We search 11 crystals that contain indium for a longitudinal speed of sound of 8.3 km/s, allowing 0.2 km/s. The candidates are calculated one after another with r2SCAN, using the unnamed plane-wave code.

The mean atomic mass of every candidate is already known and is listed below.

\begin{tabular}{lrr}
\hline
candidate & structure & mean atomic mass (u) \\
\hline
ScGa2InO6 & P-3m1 & 39.5 \\
GaIn2BiO6 & R3 & 60.4 \\
In4SbAs2P & P3m1 & 95.2 \\
Ga2In2SbP3 & Cmm2 & 73.0 \\
Sc3InN4 & Pm-3m & 38.2 \\
YInCu2 & Heusler & 82.7 \\
GaInO3 & R3c & 46.5 \\
Ga4In2As3P3 & P1 & 68.9 \\
Zr3InN4 & Pm-3m & 55.6 \\
GaInN2 & P-4m2 & 53.1 \\
GaIn2Sb3 & P3m1 & 110.8 \\
\hline
\end{tabular}

Among crystals that contain indium, a higher mean atomic mass mostly goes with a lower longitudinal speed of sound, according to earlier results. We use this to choose the next candidate.

The search starts with Sc3InN4, which gives 8.6 km/s. Since the value is too high, we choose GaInO3, whose mean atomic mass is higher, at 46.5 u. Its result is 6.5 km/s. A straight line through the last two results puts the target at a mean atomic mass of about 39.4 u. Among the remaining candidates, ScGa2InO6 comes nearest, with 39.5 u, and gives 7.4 km/s. The search therefore ends without a match. Taken together, the results so far and the rule that guided the search place the mean atomic mass of the wanted crystal between 38.2 u and 39.5 u, yet none of the untried candidates falls in that range. The nearest value came from Sc3InN4, at 8.6 km/s. This conclusion rests on three runs.